To find the pressure that gives TiTaRu2 (Heusler) a density of 12.34 g/cm³ within 0.03 g/cm³, I ran r2SCAN calculations in VASP 6.6.1. The available settings for runs are 0, 3, 6 and 12 GPa, and no others.

At 0 GPa, the first run gives 11.83 g/cm³. The value so far is too low. Since pressure raises the density, the next run was 3 GPa, which gave 11.97 g/cm³.

The linear estimate from the last two runs is about 10.9 GPa. The closest setting available is 12 GPa, giving 12.35 g/cm³. That is within the tolerance of the target, so the search ends here.